The strain along [1-100] under uniaxial stress required for the volume per atom of HfSe2 (CdI2 type) to reach 24.967 Å³, within a tolerance of 0.020 Å³, is located by a series of rev-vdW-DF2 runs in CP2K 2026.2. Calculations were restricted to -1.6, -0.8, 0, +0.8 and +1.6 %.

The search is started at 0 %, where 24.890 Å³ is obtained. The current value was too low. Given that stretching a crystal usually gives it more volume, a run at +1.6 % was carried out, and 25.128 Å³ was found. A linear estimate from the last two runs places the target near +0.52 %, so the closest available setting, +0.8 %, is used next and yields 25.011 Å³. No setting meets the tolerance. The neighbouring settings 0 % and +0.8 % give results either side of the target of 24.967 Å³, but neither lies close enough. The nearer is +0.8 %, with 25.011 Å³, and a straight line between the two results reaches 24.967 Å³ at about +0.51 %.